Let's find the thickness of a film with (001) faces at which the net spin moment per atom of Fe (bcc) hits 2.569 μB, within 0.020 μB. We use VASP with PBE+rVV10L for each run. The geometry of each crystal comes from an earlier relaxation with PBE. Keep in mind that runs are possible only at 4.3, 9.9, 15.6 and 21.3 Å, and at no other setting.

We begin at 15.6 Å, which gives 2.433 μB. The result is too low, and we need a second point to know which way to move. At 21.3 Å we get 2.366 μB. That step went the wrong way, so we go to the other side, to 4.3 Å. It gives 2.786 μB. The runs at 4.3 Å and 15.6 Å bracket the target. At 9.9 Å, between them, we get 2.560 μB. This result is close enough to the target of 2.569 μB, which ends the search.